Goal: a Young's modulus of 37.3 GPa, within 3.0 GPa, among 10 crystals of space group I-4m2. Candidates are calculated singly with PET-OMAD-S in UPET. Table: mean nearest-neighbour distance for each candidate, taken from earlier calculations.

| candidate | mean nearest-neighbour distance (Å) |
|---|---|
| Hg5Se2S3 | 2.5788 |
| Al2InAs2N | 2.2552 |
| Y2AlGa2N5 | 2.0229 |
| Ge2Sn3C | 2.4478 |
| ScAl2N3 | 1.9410 |
| Cd4HgSeS4 | 2.5384 |
| Mg5Se4S | 2.5360 |
| AlGa2Sb3 | 2.6500 |
| In5Sb2P3 | 2.6190 |
| AlGa2As2P | 2.4116 |

Among crystals of space group I-4m2, a larger mean nearest-neighbour distance mostly goes with a lower Young's modulus, as earlier results show. The search uses this to pick candidates.

For the first candidate, Al2InAs2N, the result is 91.4 GPa.

Above the target: the next choice is Cd4HgSeS4, with a larger mean nearest-neighbour distance of 2.5384 Å, giving 42.5 GPa.

Linear estimate for the mean nearest-neighbour distance: about 2.5685 Å. The nearest remaining candidate, Hg5Se2S3 at 2.5788 Å, gives 37.6 GPa.

That meets the tolerance. The search ends here after three runs.